The question is which volume per atom brings the pressure of P (bcc) to 8 GPa, within 2 GPa. Calculations with BLYP in VASP answer it. The set of possible settings is limited to 14.323, 15.625, 16.276, 16.927 and 18.229 Å³.

The search starts at 15.625 Å³. The result is 3 GPa. The value so far is too low. It is known that a smaller volume means a higher pressure. This points to 14.323 Å³. The run there gave 12 GPa. No setting meets the target. The neighbouring settings 14.323 Å³ and 15.625 Å³ bracket 8 GPa. Neither result is within the tolerance. The closer one is 14.323 Å³, at 12 GPa. A straight line between the two reaches 8 GPa at about 14.90 Å³.